**Target ionisation energy for SiC (zinc blende) through adjustment of the thickness of a hydrogen-capped film with (110) faces**

For SiC (zinc blende), we search for the thickness of a hydrogen-capped film with (110) faces that brings the ionisation energy to 5.087 eV within 0.005 eV. Each run is a PBEsol calculation in Quantum ESPRESSO 7.5. The choice is limited to 4.6, 7.7, 10.8 and 13.9 Å. Runs at other settings are not possible.

The first run, at 7.7 Å, gives 5.117 eV.

The value is above the target. With only one point we cannot tell the direction, so we try 4.6 Å next and get 5.240 eV.

That step moved away from the target. The next run is at 10.8 Å, on the other side, and gives 5.084 eV.

That is close enough to the target of 5.087 eV, and the search stops after three runs.